For GaInS2 (P-6m2), we are looking for the pressure that gives a volume per atom of 21.75 Å³ within 0.05 Å³. Each run is an LDA calculation in SIESTA. The available settings are 0, 0.5, 1, 1.5 and 2 GPa, and nothing in between can be run.

Starting from 0 GPa, we get 22.69 Å³. Our current value is too high, and pressure lowers the volume per atom. That tells us which side to search, so the next setting was 1 GPa, giving 22.16 Å³. Following a straight line through the last two runs, the target should be near 1.77 GPa. At 2 GPa, the nearest setting available, we get 21.73 Å³. That is within the tolerance, so the search ends here after three runs.